# Which strain along [1-100] under uniaxial stress brings Si4Ge3Sn5 (P3m1) to the target density?

This part looks for the strain along [1-100] under uniaxial stress that gives Si4Ge3Sn5 (P3m1) a density of 4.799 g/cm³, within 0.004 g/cm³. All runs use GFN1-xTB in tblite. We can only run the calculation at -4.5, -3, -1.5 and 0 %.

The first run, at 0 %, gives 4.712 g/cm³. With the value too low at this point, the physics helps: stretching a crystal usually lowers its density. Following that, the next setting is -1.5 %, which gave 4.740 g/cm³.

From a straight line through the two latest points, the target should lie near -4.7 %. At -4.5 %, the nearest available setting, we get 4.801 g/cm³. This meets the target of 4.799 g/cm³ within the tolerance, so no further runs are needed.

Here is a summary of all the runs above, listed in the order we ran them.

| strain (%) | density (g/cm³) |
|---|---|
| 0 | 4.712 |
| -1.5 | 4.740 |
| -4.5 | 4.801 |